**Looking for a crystal with a chosen formation energy among crystals of space group P3**

The question here was which of the 9 crystals of space group P3 reaches a formation energy of -2.645 eV/atom to within 0.070 eV/atom. I used PBEsol in VASP 6.6.1 and calculated the candidates one after the other. The following table shows the mean nearest-neighbour distance of the candidates, as known from earlier calculations.

| candidate | mean nearest-neighbour distance (Å) |
|---|---|
| CaLi2MgAsPO8 | 1.76 |
| Zr2SiGeO8 | 1.73 |
| TiSi2GeO8 | 1.65 |
| SrLi2MgAsPO8 | 1.78 |
| Ta3Nb3CN2 | 2.15 |
| BaLi2MgAsPO8 | 1.80 |
| Ba2SrSi6N2O12 | 1.77 |
| Hf3Ru3BiAs2 | 2.60 |
| ZrSi3O8 | 1.65 |

My choice was guided by a trend in earlier results for crystals of space group P3: those with a larger mean nearest-neighbour distance mostly also have a higher formation energy.

For Ta3Nb3CN2, the first candidate, I got a formation energy of -0.949 eV/atom.

The value was too high. I therefore picked TiSi2GeO8, with a smaller mean nearest-neighbour distance of 1.65 Å, and got -2.601 eV/atom.

This crystal is the one I was looking for, so the search ended there.